### Finding the biaxial strain in the (001) plane that gives ZrTaC2 (P4/mmm) a chosen in-plane stress

We look for the biaxial strain in the (001) plane at which the in-plane stress of ZrTaC2 (P4/mmm) reaches 4.567 GPa within 1.000 GPa, and answer this with PBE calculations in VASP 6.6.1. Calculations are possible at -1.6, -0.8, +0.8 and +1.6 % and at no intermediate or further settings.

A first calculation at +1.6 % gives 9.375 GPa.
The value so far is too high. Since more stretching needs more tensile stress, the next run moves to +0.8 %, which gives 4.935 GPa.
The value falls within the tolerance, and the search concludes here.